Calculations with PBEsol in VASP 6.6.1 are used to find the strain along [010] under uniaxial stress at which MgZnSi2N4 (Pc) attains a minimum direct gap of 3.850 eV, to within 0.010 eV. Runs can be carried out at -1.2, 0, +1.2 and +2.4 %, and at no other setting.

The first run, at 0 %, gives 4.013 eV. To learn which way to move from a value above the target, a second calculation is carried out at +1.2 %. It gives 3.939 eV.

Following a straight line through the two latest results leads to about +2.6 %. The nearest setting, +2.4 %, produces 3.845 eV. This value lies within the tolerance of the target, so the search stops here.